**Searching crystals of three elements for a target minimum optical phonon frequency**

The aim is to find, among 11 crystals of three elements, one with a minimum optical phonon frequency of 97.83 cm⁻¹ to within 5.00 cm⁻¹. Each candidate was calculated in turn with LDA in the unnamed code.

The table gives the bulk modulus of each candidate, taken from earlier calculations.

| candidate | structure | bulk modulus (GPa) |
|---|---|---|
| GaInSb2 | P3m1 | 50 |
| MnZnS2 | P4/mmm | 89 |
| Ga2BP3 | Cc | 111 |
| Sr4ICl7 | Pm | 46 |
| ZnCdO2 | P3m1 | 130 |
| Li8SnO6 | P6_3cm | 82 |
| RbAgF3 | cubic perovskite | 82 |
| CaSeS | Cc | 54 |
| WMoSi4 | Cmmm | 233 |
| FeRuS4 | P2/m | 186 |
| TaGeC2 | P6_3mc | 188 |

For crystals of three elements, earlier results show that a higher bulk modulus mostly goes with a higher minimum optical phonon frequency. The choice of candidate follows this.

1. We began with Sr4ICl7, which gives 49.03 cm⁻¹.
2. Too low. A higher bulk modulus should help, so Ga2BP3 (111 GPa) comes next, giving 100.09 cm⁻¹.

This crystal matches the target of 97.83 cm⁻¹, and the search stops.